To find which of 14 crystals with the bcc structure reaches a Fermi velocity of 4.02 ×10⁵ m/s within 0.40 ×10⁵ m/s, the candidates are calculated in turn with revPBE in GPAW. Earlier calculations provide the volume per atom for every candidate, as shown in the following table.

```
candidate  volume per atom (Å³)
Ru                        14.37
Sb                        27.39
Fe                        11.69
W                         16.25
Al                        17.16
Mo                        15.91
Co                        11.39
Nb                        18.31
Ta                        18.56
Ti                        17.58
Mn                        11.20
Pt                        15.99
V                         13.77
Au                        18.67
```

Earlier results for crystals with the bcc structure show that those with a larger volume per atom mostly have a higher Fermi velocity. The next candidate is chosen with this in mind. The first crystal to be calculated is W, and the result is 7.93 ×10⁵ m/s. The result is above the target. The search therefore moves to a crystal with a smaller volume per atom, Fe (11.69 Å³), which gives 3.84 ×10⁵ m/s. The search is complete after two runs, because this crystal matches the target within the tolerance.